The strain along [11-20] under uniaxial stress that gives W2Te3Se (P3m1) a chosen uniaxial stress

For W2Te3Se (P3m1), the uniaxial stress depends on strain along [11-20] under uniaxial stress. The aim is a value of 3.026 GPa, within 0.300 GPa. The calculations are done with rev-vdW-DF2 in VASP. The settings at which a calculation may be performed are restricted to -2.4, -1.2, +1.2 and +2.4 %.

The search begins at −1.2 %. There the value is −1.868 GPa.

So far the result was too low. It is known that more stretching needs more tensile stress. That pointed to +2.4 % as the next setting. The run gave 2.940 GPa.

The value is close enough to the target. No further runs are needed.